For InCuO2 (R-3m), we search for the share of In replaced by Sc that yields a Debye temperature of 454.77 K, allowing a deviation of 6.00 K. Each trial is a calculation with optPBE-vdW in VASP. Runs can be made at 0, 33.3, 66.7 and 100 %, but not at values in between or beyond these.

The search opens with a run at 33.3 %, and the result is 358.14 K.

So far the value is below the target. To learn which way to go, we make a second run at 100 %, and it returns 453.99 K.

This meets the target of 454.77 K within the tolerance, and so the search is finished.